**The maximum zone-centre phonon frequency without LO shift of crystals that contain aluminium and a search for a target value**

I have 15 crystals that contain aluminium to choose from and want one with a maximum zone-centre phonon frequency without LO shift of 345.00 cm⁻¹, within 20.00 cm⁻¹. The maximum zone-centre phonon frequency without LO shift is calculated with WC in SIESTA, candidate by candidate. The table shows the volume per atom of the candidates, taken from earlier calculations.

| candidate | structure | volume per atom (Å³) |
|---|---|---|
| AlInCu2O4 | P-3m1 | 11.931 |
| LiAlS2 | P3m1 | 19.815 |
| Al3In | P-6m2 | 18.874 |
| TaNbAl2O8 | Cm | 11.861 |
| ZnAlPSe | R3m | 21.741 |
| TaAlO4 | Cmmm | 10.355 |
| AlCuNF | P3m1 | 11.739 |
| AlAs | zinc blende | 23.287 |
| AlSn | NiAs type | 23.616 |
| LaAlO3 | cubic perovskite | 10.829 |
| AlInSbP | P-4m2 | 27.437 |
| Al3Sn | C2/m | 19.601 |
| LuAl2 | cubic Laves | 18.795 |
| AlN | rock salt | 8.366 |
| AlN | wurtzite | 10.538 |

Earlier results on crystals that contain aluminium link a larger volume per atom to a lower maximum zone-centre phonon frequency without LO shift in most cases, and I rely on that when picking candidates. I start with AlCuNF, whose maximum zone-centre phonon frequency without LO shift comes out as 783.49 cm⁻¹. To bring the value down, I go to a crystal with a larger volume per atom: AlAs (23.287 Å³). It gives 357.32 cm⁻¹. So this is the crystal the search was after, and I stop here.